Let us ask at what pressure the minimum optical phonon frequency of Si (R-3) equals 123 cm⁻¹, allowing a tolerance of 1 cm⁻¹. The answer comes from calculations with PBE, made in GPAW. Only a discrete set of settings can be examined here, namely 0, 2.5, 5 and 7.5 GPa.

At 0 GPa, the starting point, the result is 130 cm⁻¹.

A value that is too high at the very edge of the range leaves only one side to search. Of the settings on that side, 5 GPa comes next. It gives 117 cm⁻¹.

A straight line through the last two points meets the target at about 2.7 GPa. The nearest available setting, 2.5 GPa, yields 123 cm⁻¹.

That is within the tolerance, and the search stops here.